Finding the biaxial strain in the (001) plane that gives W3MoO12 (P4) a chosen band gap

This section determines the biaxial strain in the (001) plane that brings the band gap of W3MoO12 (P4) to 0.50 eV within 0.05 eV. The calculations use PBE in CP2K 2026.2. The crystal structures used here come from an earlier relaxation with PBEsol. The setting must come from the list -2, -1, 0 and +1 %, as these are the only values at which a run is possible.

We begin at 0 % and obtain 0.62 eV. We are above the target but cannot yet tell which way to move, so we calculate at -1 % as well. This gives 0.72 eV. Drawing a straight line through the last two results, we expect the target at about +1.2 %. The nearest setting we can use is +1 %, which yields 0.39 eV. Between the neighbouring settings 0 % and +1 % the result passes the target of 0.50 eV, but neither of them lands within the tolerance. The nearest result belongs to +1 % and equals 0.39 eV. A straight line through both results meets the target at roughly +0.5 %.

All runs from the preceding discussion appear in the table below in the order of their execution.

| strain (%) | band gap (eV) |
|---|---|
| 0 | 0.62 |
| -1 | 0.72 |
| 1 | 0.39 |